Which strain along [001] under uniaxial stress gives the target band gap in WO3 (P4/ncc)

Which strain along [001] under uniaxial stress gives WO3 (P4/ncc) a band gap of 1.499 eV, within 0.006 eV? This is found by calculation, with r2SCAN in VASP. Runs are possible only at -0.75, 0, +0.75 and +1.5 %.

The first run, at +0.75 %, gives 1.484 eV. This falls short, but a single run gives no direction. A second run, at +1.5 %, gives 1.516 eV. No setting meets the tolerance. The target of 1.499 eV lies between the results for +0.75 % and +1.5 %, which are neighbouring settings, but neither is close enough. The nearer is +0.75 %, at 1.484 eV. A straight line between the two results reaches 1.499 eV at about +1.10 %.